## A target formation energy among crystals that contain gallium

We look for a formation energy of -0.56 eV/atom, within 0.07 eV/atom, among 10 crystals that contain gallium. One crystal is calculated at a time. The method is PBE, and the program is Quantum ESPRESSO. Previously calculated values of the volume per atom are shown below. Each row is one candidate.

| candidate | volume per atom (Å³) |
|---|---|
| Ga5AsP4 (Cm) | 21.42 |
| GaCuAsBr (I2_12_12_1) | 24.59 |
| AlGaBAs3 (C222_1) | 19.94 |
| Ga2SiO5 (Pnma) | 11.72 |
| Nb2GaC (P6_3/mmc) | 14.58 |
| GaP (wurtzite) | 20.84 |
| AlGaAsN (Pmm2) | 16.57 |
| MnGa2O4 (spinel) | 11.11 |
| GaPb4 (I4/mmm) | 29.44 |
| NaGaO2 (Pna2_1) | 13.74 |

Candidates are chosen with one trend in mind. In earlier results for crystals that contain gallium, those with a larger volume per atom mostly show a higher formation energy.

The first candidate is Ga5AsP4. Its formation energy comes out as -0.41 eV/atom. This is too high. So a crystal with a smaller volume per atom is next: AlGaBAs3, with 19.94 Å³. It gives -0.18 eV/atom. AlGaBAs3 did not follow the tendency. Its result is further from the target. The volume per atom is not the whole story, and the search goes on. A smaller volume per atom is sought because the last value is too high. The candidate AlGaAsN (16.57 Å³) is taken and gives -0.33 eV/atom. A linear estimate from the last two results points to a volume per atom near 11.40 Å³. The closest remaining candidate is MnGa2O4 (11.11 Å³). Its result is -1.73 eV/atom. The linear estimate for the volume per atom is about 15.67 Å³. Of the remaining crystals, Nb2GaC is closest, at 14.58 Å³. The value is -0.59 eV/atom. This crystal meets the target. No further candidates were checked.